Finding one of the crystals that contain arsenic with the wanted bulk modulus

Using PBE in GPAW, we searched among 12 crystals that contain arsenic for one whose bulk modulus is 49.1 GPa, allowing a deviation of 0.9 GPa, and calculated the candidates one by one.

The table below lists the mean nearest-neighbour distance of the candidates, taken from calculations carried out earlier.

| candidate | structure | mean nearest-neighbour distance (Å) |
|---|---|---|
| Al2InSbAs2 | I-4m2 | 2.571 |
| Na3As | P6_3/mmc | 2.966 |
| Al3SbAs2 | I-4m2 | 2.533 |
| ScAlAs2 | P3m1 | 2.525 |
| Ga3InSb2As2 | Amm2 | 2.593 |
| AlInBAs3 | P3m1 | 2.330 |
| BeSnAs2 | R3m | 2.410 |
| InTlAs2 | P-4m2 | 2.696 |
| In4SbAsP2 | Pmm2 | 2.649 |
| YAs | rock salt | 2.911 |
| AlGa3Bi2As2 | Cm | 2.572 |
| Al4As3P | Pm | 2.445 |

For crystals that contain arsenic, previous results indicate that the bulk modulus tends to be lower where the mean nearest-neighbour distance is larger, and the choice of the next candidate followed this trend. Our starting point was InTlAs2, for which the calculation gave 44.1 GPa. As that fell short of the target, Ga3InSb2As2 followed, a crystal with a smaller mean nearest-neighbour distance (2.593 Å), and it gave 49.3 GPa. The search therefore stopped with this crystal as the one being looked for.